### Setting the density of Si3SnO8 (Pmmm) by varying the biaxial strain in the (001) plane

We search for the biaxial strain in the (001) plane that sets the density of Si3SnO8 (Pmmm) to 5.092 g/cm³ within 0.020 g/cm³. Each run uses rigid-ion Morse in LAMMPS. Calculations are available only at -2, -1, 0, +1 and +2 %.

The initial setting is 0 %. It yields 4.968 g/cm³. The result to date is too low. The next step follows from the fact that stretching a crystal usually lowers its density. Setting −1 % gives 5.043 g/cm³.

The last two runs define a straight line. This line meets the target at about −1.7 %. We use −2 %, the nearest available setting, and obtain 5.119 g/cm³. The search ends without a setting inside the tolerance. The target, 5.092 g/cm³, falls between the results of the neighbours −2 % and −1 %. Of these, −2 % is closer, at 5.119 g/cm³. A linear estimate places the target at about −1.6 %.